Which of 10 crystals that contain beryllium has a volume per atom of 15.842 Å³, within 0.400 Å³? The volume per atom is calculated for one candidate at a time, with rev-vdW-DF2 in VASP 6.6.1. All candidates have a known mean atomic mass. The table gives these values.

| candidate | structure | mean atomic mass (u) |
|---|---|---|
| BeCl2 | Ibam | 27 |
| BePb4Se4S | I4mm | 119 |
| BeCl2 | CdI2 type | 27 |
| BePbTeS | R3m | 94 |
| BeS | P-3m1 | 21 |
| BeSnTeC | R3m | 67 |
| Be2BrCl3 | Cm | 34 |
| BeAl | WC type | 18 |
| BeS | wurtzite | 21 |
| BeTe | R-3m | 68 |

We choose candidates using a trend in earlier results for crystals that contain beryllium. In these, the volume per atom is mostly larger when the mean atomic mass is higher.

For BeCl2 (Ibam), the first candidate, the calculated volume per atom is 21.628 Å³.

Since the value is too high, we move to a lower mean atomic mass. The candidate is BeAl (18 u), which gives 12.821 Å³.

The result is below the target. The next choice is BeS (P-3m1), with a higher mean atomic mass of 21 u. It gives 15.660 Å³.

The result is close enough to the target of 15.842 Å³. This crystal is the answer, found after three runs.